Searching crystals that contain germanium for a wanted band gap

Among 13 crystals that contain germanium, which one reaches a band gap of 4.210 eV, to within 0.200 eV? Candidates are calculated one by one with BLYP in VASP. The crystal structures had been relaxed with r2SCAN before these calculations. Here is the mean atomic mass of each candidate, known beforehand.

```
candidate     structure  mean atomic mass (u)
TaMoSi2Ge2         Amm2                 79.72
Tl6SiGeF14         Cmmm                 72.41
SiGeO4               Cc                 27.45
Mg2ZnGe3S6         P2/m                 43.69
TiVGe             P-62m                 57.15
Cs3AuGe4           Pmmn                110.78
Si3GeN4O2            P1                 24.49
SiGeN2O            P2_1                 28.95
Si6GeSnO16           C2                 25.66
ZnCu2GeSe4        I-42m                 72.62
TaWMo2Si4Ge4       Imm2                 79.96
Ge3Te2Se           C2/m                 92.01
TiNbGe            P-62m                 71.13
```

The choice is guided by earlier results for crystals that contain germanium. In these, crystals with a higher mean atomic mass mostly have a smaller band gap.

First candidate: Ge3Te2Se, with a band gap of 0.371 eV. Too low, so I pick Mg2ZnGe3S6, whose mean atomic mass is lower at 43.69 u. Its result is 0.000 eV. The result for Mg2ZnGe3S6 moved away from the target, against the rule of thumb, so mean atomic mass is not all that matters. The search continues. Since the value is too low, a lower mean atomic mass is needed. Si3GeN4O2 has 24.49 u and gives 4.421 eV. The last two results, on a straight line, call for a mean atomic mass near 25.41 u. Si6GeSnO16 comes closest with 25.66 u and gives 4.073 eV. So this is the crystal that fits the target of 4.210 eV. The search ends after four runs.